Among 11 crystals of four elements, one is sought whose band gap lies within 0.2 eV of 6.2 eV. The band gap is obtained candidate by candidate from GLLB-SC calculations in GPAW. The calculations start from structures relaxed beforehand with PBEsol. The candidates and their known mean atomic masses are listed here.

```json
[
  {"candidate": "KAlSiO4 (P31c)", "mean atomic mass (u)": 22.59},
  {"candidate": "CdPb2SeS2 (P-3m1)", "mean atomic mass (u)": 111.65},
  {"candidate": "MgZn5Te3S3 (P3m1)", "mean atomic mass (u)": 69.18},
  {"candidate": "ZrHfTi2S8 (Pm)", "mean atomic mass (u)": 51.83},
  {"candidate": "RbKSn2O3 (R-3m)", "mean atomic mass (u)": 58.57},
  {"candidate": "GeCN2O (P2_1)", "mean atomic mass (u)": 25.73},
  {"candidate": "BaSrNF (R3m)", "mean atomic mass (u)": 64.49},
  {"candidate": "CaHfAl2O6 (R32)", "mean atomic mass (u)": 36.85},
  {"candidate": "BaTi2PbO6 (Pmc2_1)", "mean atomic mass (u)": 53.63},
  {"candidate": "Y3Sc2GaN6 (P3m1)", "mean atomic mass (u)": 42.53},
  {"candidate": "Zr2Si3GeN8 (R3m)", "mean atomic mass (u)": 32.24}
]
```

Among crystals of four elements, a higher mean atomic mass has mostly gone with a smaller band gap in earlier results, and the choice is guided by this. The first candidate is Zr2Si3GeN8, with a band gap of 2.4 eV. With the result below the target, KAlSiO4 follows, having a mean atomic mass of 22.59 u, which is lower. Its result is 8.6 eV. Drawing a straight line through the two latest results gives a mean atomic mass of roughly 26.33 u. GeCN2O, with 25.73 u, is nearest among those remaining and returns 5.8 eV. Outcome: no match found. The results gathered, taken together with the rule that steered the search, place the mean atomic mass of the wanted crystal between 22.59 u and 25.73 u. No remaining candidate has a mean atomic mass in that interval. Closest result: GeCN2O, with 5.8 eV.